The task is to find the biaxial strain in the (010) plane that brings the volume per atom of Ga2In2SbP3 (Cm) to 23.946 Å³, within 0.090 Å³. Calculations with PBEsol in VASP 6.6.1 answer it. At present the workflow accepts just the settings -3, -1.5, 0, +1.5 and +3 %.

We begin with a run at 0 %, which gives 24.770 Å³.

The last run leaves the value too high. It is known that stretching a crystal usually gives it more volume. Accordingly, the next run takes -1.5 %, giving 24.314 Å³.

The last two runs define a straight line that meets the target at roughly -2.7 %. We take -3 %, the nearest available setting, and obtain 23.907 Å³.

This falls within the tolerance, which completes the search in three runs.